This search looks for the pressure that brings the lattice parameter a of ThRh2 (P6_3/mmc) to 4.634 Å within 0.002 Å. All runs use PBEsol in the unnamed plane-wave code. We can run the calculations at 0, 1.5, 3, 4.5 and 6 GPa, and at no other settings.

The search begins at 0 GPa, which gives 4.669 Å. The value so far is too high. Because pressure usually shortens the lattice parameters, the next run uses 1.5 GPa, which gives 4.657 Å.

A straight line through the last two runs reaches the target at about 4.4 GPa. The nearest available setting is 4.5 GPa, which gives 4.633 Å. The search is complete after three runs, since the value meets the tolerance.